### A target mean nearest-neighbour distance sought within crystals that contain lead

Which of 8 crystals that contain lead has a mean nearest-neighbour distance of 2.6539 Å, to within 0.0200 Å? Candidates are calculated one after another with r2SCAN in the unnamed plane-wave code.

Each candidate is listed below with its previously known mean atomic mass.

```json
[
  {"candidate": "ScPb2SbO6 (Amm2)", "mean atomic mass (u)": 67.71},
  {"candidate": "Zr2AlRh4Pb (R-3m)", "mean atomic mass (u)": 103.53},
  {"candidate": "SrPbO2 (P-3m1)", "mean atomic mass (u)": 81.70},
  {"candidate": "ZnPbP2 (I-42d)", "mean atomic mass (u)": 83.63},
  {"candidate": "Ge2Pb2C (Cm)", "mean atomic mass (u)": 114.33},
  {"candidate": "TaPbSe2 (P-6m2)", "mean atomic mass (u)": 136.52},
  {"candidate": "La5Pb3Br (P6_3/mcm)", "mean atomic mass (u)": 155.12},
  {"candidate": "PtPb3P2 (P1)", "mean atomic mass (u)": 146.44}
]
```

The search is guided by earlier results for crystals that contain lead: in these, a higher mean atomic mass is mostly accompanied by a larger mean nearest-neighbour distance.

The initial calculation, for La5Pb3Br, returns 3.2979 Å. With the value too high, Zr2AlRh4Pb is chosen next for its lower mean atomic mass of 103.53 u. The calculation returns 2.6463 Å. Zr2AlRh4Pb meets the target, with 2.6463 Å, after two runs.